We determine at what share of Na replaced by Li the band gap of NaNO2 (Imm2) comes to 5.031 eV within a tolerance of 0.010 eV. The calculations are carried out with r2SCAN0 in VASP. The structures used here were not relaxed in the present calculations but had previously been relaxed with PBEsol. Only the settings 0, 33.3, 66.7 and 100 % are admissible in the runs, which means that the search proceeds over these values alone.

Starting at 33.3 %, we obtain 5.137 eV.
The result lies above the target. One run alone does not reveal the direction in which to move, so we try 66.7 % next and obtain 5.060 eV.
Since the previous step was in the right direction but too short, we proceed to 100 %, where the result is 5.026 eV.
The result therefore agrees with the target of 5.031 eV within the tolerance, and no further runs are needed.

All calculations made in the course of this search appear in the table below, in the order in which they were run.

| share replaced (%) | band gap (eV) |
|---|---|
| 33.3 | 5.137 |
| 66.7 | 5.060 |
| 100 | 5.026 |